At what pressure does the density of Fe2CoNi (P4/mmm) reach 8.77 g/cm³, within 0.01 g/cm³? We answer this with PBEsol calculations in VASP 6.6.1. The calculations can be done at 0, 2.5, 5 and 7.5 GPa. No other settings are available.

At 0 GPa, the first run gives 8.67 g/cm³. With the value too low, we look to what we know: pressure raises the density. This points to 2.5 GPa, which gives 8.77 g/cm³. That is within the tolerance, so the search stops here.